### SiC3 (P-4m2): finding the right biaxial strain in the (001) plane for a target strain normal to the plane

What biaxial strain in the (001) plane puts the strain normal to the plane of SiC3 (P-4m2) at -0.4 %? Within 0.1 % is good enough. We try settings one by one with PET-OMAD-S in UPET 0.3.1. Runs are possible at -2, -1, +1 and +2 %. That's the full list.

We start at -1 %. That gives 0.4 %. The last value was too high. We know a crystal that is stretched in a plane usually gets thinner across it. That tells us the side to search. +1 % is next, and it gives -0.4 %. That is inside the tolerance. We end the search after two runs.